### Reaching a wanted minimum direct gap in Mg2SiGeO6 (Cc): a scan of the strain along [010] under uniaxial stress

The question here is which strain along [010] under uniaxial stress brings the minimum direct gap of Mg2SiGeO6 (Cc) to 4.503 eV within 0.008 eV. It is answered with r2SCAN calculations in GPAW. At settings other than 0, +1.2, +2.4 and +3.6 %, no runs could be done.

A first run at +3.6 % results in 4.429 eV.
With the first run at the limit of the range and its value too low, only the settings on the far side were left to try. +1.2 % came next and gave 4.525 eV.
Since the results at +1.2 % and +3.6 % are on opposite sides of the target, +2.4 % is tried next and gives 4.487 eV.
Settings +1.2 % and +2.4 % are neighbours, and their results bracket 4.503 eV. Since neither result falls within the tolerance, no setting was found. The closest result, 4.487 eV, belongs to +2.4 %. A linear estimate places the target at about +1.9 %.

The table below lists all runs described above, in the order in which they were made.

```
strain (%),minimum direct gap (eV)
3.6,4.429
1.2,4.525
2.4,4.487
```